Calculations at the PBE level in VASP are used here to find at which biaxial strain in the (001) plane the volume per atom of Hf4P4C (I4/mmm) equals 23.252 Å³, within 0.040 Å³. Runs are possible only at the following settings: -3.6, -2.4, -1.2 and 0 %.

The first run, at 0 %, gives 23.739 Å³.

So far the result is too high. It is known that stretching a crystal usually gives it more volume. Following this, the search moves to -1.2 % and obtains 23.508 Å³.

From the last two runs, a straight line puts the target at about -2.5 %. Closest to that is -2.4 %, with a result of 23.256 Å³.

The target is reached at -2.4 %, with 23.256 Å³. In total, three runs were needed.